# The longitudinal speed of sound of crystals of space group R-3m: finding a suitable crystal

Among 14 crystals of space group R-3m, we seek one whose longitudinal speed of sound is 4.25 km/s, to within 0.10 km/s. Each candidate is calculated in turn with MACE-MPA-0, using MACE.

Earlier calculations provide the mean nearest-neighbour distance for every candidate. These values are collected below.

| candidate | mean nearest-neighbour distance (Å) |
|---|---|
| Ti2Nb3N5 | 2.156 |
| V2Ir3Ru3 | 2.707 |
| Co4Ag3Pd | 2.710 |
| Lu2BiSb | 3.059 |
| SrAg4P2 | 2.713 |
| MgPbS2 | 2.751 |
| Mg6Sb3As | 2.760 |
| Ta2Co3Ag | 2.574 |
| CaLi4ZnSn2 | 2.803 |
| In2Fe3Mo3 | 2.631 |
| Co2Au3 | 2.700 |
| Hg2SeS | 2.835 |
| GaP | 2.302 |
| ZnPbTe2 | 3.007 |

For crystals of space group R-3m, earlier results indicate that the longitudinal speed of sound is mostly lower where the mean nearest-neighbour distance is larger. The choice of candidate is guided accordingly.

The search starts at Co4Ag3Pd, whose calculated longitudinal speed of sound is 4.78 km/s.

Too high a value calls for a larger mean nearest-neighbour distance. The next candidate is Hg2SeS, at 2.835 Å, and it yields 3.03 km/s.

From a linear estimate based on the last two results, the target should lie at a mean nearest-neighbour distance of about 2.748 Å. The nearest candidate left is MgPbS2 (2.751 Å), which gives 4.31 km/s.

The value is within the tolerance of the target, and this crystal is the one sought.